Finding a crystal of the required substitution energy among gold-doped crystals

This search goes through 10 gold-doped crystals one at a time, calculating the substitution energy with r2SCAN in GPAW, until one reaches -0.69 eV within 0.10 eV. For each candidate, the distance to the site's neighbours from previous calculations is listed below.

```
candidate  crystal structure                      defect  mean distance to neighbours (Å)
SrZn2P2                P-3m1  Au-doped, cell of 30 atoms                             2.58
CaMg3H8                 Immm  Au-doped, cell of 24 atoms                             1.92
CdGeP2                 I-42d  Au-doped, cell of 32 atoms                             2.46
HfZn2            cubic Laves  Au-doped, cell of 24 atoms                             2.63
Ga5Pd                 I4/mcm  Au-doped, cell of 24 atoms                             2.73
Y2NiPdBi2                R3m  Au-doped, cell of 24 atoms                             2.94
Li2AgSn                F-43m  Au-doped, cell of 32 atoms                             2.82
Al3Cu2                 P-3m1  Au-doped, cell of 30 atoms                             2.71
Pd2Si           antifluorite  Au-doped, cell of 24 atoms                             2.53
MgZnGeO4                Imma  Au-doped, cell of 28 atoms                             2.28
```

Previous results suggest that, for gold-doped crystals, the substitution energy is mostly lower where the distance to the site's neighbours is larger. Candidates are picked with this in mind.

We begin with Au-doped SrZn2P2. Its substitution energy is calculated as 1.12 eV.

Since that is too high, Au-doped Li2AgSn is run next for its larger distance to the site's neighbours (2.82 Å). It gives -0.68 eV.

This crystal meets the target of -0.69 eV, so no further candidates need checking.